Search over biaxial strain in the (001) plane for a target density of states near the Fermi level in Fe3Ni (C2/m)

The question here is at which biaxial strain in the (001) plane the density of states near the Fermi level of Fe3Ni (C2/m) reaches 0.87 states/eV per atom, within 0.01 states/eV per atom. We answer it with calculations using TM in VASP. Before these calculations, all structures had been relaxed with PBEsol. Calculations are available only at the following settings: -1.6, -0.8, 0, +0.8 and +1.6 %.

We start at +0.8 %, which gives 0.82 states/eV per atom. That is too low, and one run alone does not show which way to go, so a second run is made at +1.6 %. It gives 0.81 states/eV per atom. Wrong direction. The next run is on the other side, at 0 %, and gives 0.87 states/eV per atom. This meets the target within the tolerance. In total the search took three runs.

The runs described so far are summarised below, in the order in which they were made.

| strain (%) | DOS within 0.2 eV of the Fermi level (states/eV per atom) |
|---|---|
| 0.8 | 0.82 |
| 1.6 | 0.81 |
| 0 | 0.87 |